**What pressure gives SiO2 (P3_221) the wanted mean nearest-neighbour distance**

Aim of these runs: find the pressure at which the mean nearest-neighbour distance of SiO2 (P3_221) comes to 1.6150 Å within 0.0008 Å. Method: PBEsol, program: VASP 6.6.1. Runs are possible at 0, 4, 8 and 12 GPa only, so I have to work with those points.

Starting point: 0 GPa, giving 1.6208 Å. The value so far is too high. Since pressure usually brings the atoms closer together, I moved to 4 GPa, which gives 1.6167 Å. The value moved toward the target without reaching it, so I continue to 12 GPa and get 1.6093 Å. The results at 4 GPa and 12 GPa bracket the target. I try 8 GPa, in between, and get 1.6127 Å. Search finished with no setting inside the tolerance. 4 GPa and 8 GPa sit next to each other and their results enclose 1.6150 Å. The better of the two is 4 GPa, giving 1.6167 Å. A straight line through both results crosses 1.6150 Å at about 5.7 GPa.